### Screening zirconium-doped crystals that contain oxygen for a target change in volume per atom

We have 11 zirconium-doped crystals that contain oxygen and want the one with a change in volume per atom of 2.163 %, allowing 0.200 %. The change in volume per atom is calculated with PBE in VASP for one candidate at a time.

Earlier calculations give the distance to the site's neighbours of each candidate, listed in the table below.

\begin{tabular}{lrrr}
\hline
candidate & crystal structure & defect & mean distance to neighbours (Å) \\
\hline
Hf2SiGeO8 & I-4 & Zr-doped, cell of 24 atoms & 2.226 \\
Y2TaNbO8 & C2 & Zr-doped, cell of 24 atoms & 2.259 \\
CeO2 & fluorite & Zr-doped, cell of 24 atoms & 2.271 \\
Ba2HfTiO6 & Fm-3m & Zr-doped, cell of 40 atoms & 2.114 \\
LaLuY2O6 & P3m1 & Zr-doped, cell of 30 atoms & 2.168 \\
Ba2SrTi3O9 & Cm & Zr-doped, cell of 30 atoms & 2.051 \\
La2O3 & P-3m1 & Zr-doped, cell of 30 atoms & 2.281 \\
LiNbO2 & P6\_3/mmc & Zr-doped, +1\% biaxial strain in the (0001) plane, cell of 32 atoms & 2.186 \\
AlGaO3 & R32 & Zr-doped, cell of 40 atoms & 2.104 \\
Al2O3 & C2/m & Zr-doped, cell of 30 atoms & 2.052 \\
LuTaO4 & P2/c & Zr-doped, cell of 24 atoms & 2.121 \\
\hline
\end{tabular}

For zirconium-doped crystals that contain oxygen, a larger distance to the site's neighbours mostly goes with a smaller change in volume per atom, according to earlier results. This helps us decide which candidate to try.

Our first run is for Zr-doped Ba2HfTiO6, which gives 0.296 %. The value is too low, so we choose Zr-doped Ba2SrTi3O9, which has a smaller distance to the site's neighbours of 2.051 Å. The calculation gives 2.093 %. We are within the tolerance now, so the search stops here with this crystal after two runs.